A search of crystals that contain germanium for a given maximum zone-centre phonon frequency without LO shift

Among 12 crystals that contain germanium, one with a maximum zone-centre phonon frequency without LO shift of 303.8 cm⁻¹, within 20.0 cm⁻¹, is sought. Calculations use LDA in VASP, one candidate per run. The candidates and their mean nearest-neighbour distances, from earlier calculations:

```
candidate                  mean nearest-neighbour distance (Å)
TiGeO3 (cubic perovskite)                                2.063
SiGe5 (P-3m1)                                            2.419
ZrGeO4 (P-4m2)                                           1.942
Ru3Ge (Cu3Au type)                                       2.666
TaGe (P6_3/mmc)                                          2.512
TaGe (zinc blende)                                       2.484
Pt6SiGe2 (P-62m)                                         2.464
ZrGeO4 (Cmmm)                                            1.927
GeO2 (I4_1/amd)                                          1.870
ZnGeN2 (R3m)                                             1.859
GeSn (zinc blende)                                       2.624
Si5Ge3 (P3m1)                                            2.365
```

Earlier results for crystals that contain germanium show that those with a larger mean nearest-neighbour distance mostly have a lower maximum zone-centre phonon frequency without LO shift. This guides the choice of the next candidate.

1. The search starts with GeSn: maximum zone-centre phonon frequency without LO shift is 232.5 cm⁻¹.
2. TaGe (P6_3/mmc) follows, chosen for its smaller mean nearest-neighbour distance of 2.512 Å. Result: 308.9 cm⁻¹.

The target is met within the tolerance, and this crystal ends the search.